The task is to identify which of 10 crystals of two elements has an effective hole mass of 0.40 mₑ, within 0.08 mₑ. The effective hole mass is calculated with TASK in VASP, one candidate at a time. The crystal structures used in these calculations had previously been relaxed with HSE06.

The candidates and their minimum direct gap, as known from earlier calculations, are given in the table below.

```
candidate    structure  minimum direct gap (eV)
ZnTe            P6_422                    1.529
CaF2          fluorite                   10.465
BeSe       zinc blende                    6.359
SiC             P6_3mc                    4.157
CdS        zinc blende                    2.604
BaO2            I4/mmm                    3.816
PbTe         rock salt                    1.728
HfO2            Pca2_1                    6.022
Nb2O5             C2/m                    3.942
GaAs          wurtzite                    1.508
```

The choice of candidates is guided by earlier results for crystals of two elements, in which a larger minimum direct gap mostly accompanies a larger effective hole mass. For Nb2O5, the first candidate, the effective hole mass comes out as 1.98 mₑ. As the result exceeds the target, the next candidate should have a smaller minimum direct gap. GaAs, at 1.508 eV, is chosen and yields 0.18 mₑ. A linear estimate from the last two results places the target near a minimum direct gap of 1.805 eV. The nearest remaining candidate is PbTe, with 1.728 eV, which yields 0.14 mₑ. The result for PbTe moved away from the target, contrary to the rule of thumb. The minimum direct gap is evidently not the only factor, and the search continues. As the result falls short of the target, the next candidate should have a larger minimum direct gap. CdS, at 2.604 eV, is chosen and yields 0.44 mₑ. Accordingly, this is the crystal sought, and the search is concluded.